The task was to find the share of Ga replaced by Al that brought the effective hole mass of Ga8SbP7 (Cm) to 0.230 mₑ, within 0.004 mₑ. Each run was a PBE calculation done in VASP. We could only run calculations at 12.5, 62.5, 75 and 100 %, so we limited the search to these settings.

The first run, at 100 %, gave 0.319 mₑ.
We had started at one end of the range, and the result there was already too high. Because no setting lay further out on that side, the search could only continue in the other direction. The next run used 75 % and returned 0.292 mₑ.
We drew a straight line through the last two results. It crossed the target at about 18 %, so we ran the nearest available setting, 12.5 %, and got 0.233 mₑ.
That was close enough, and the search ended here.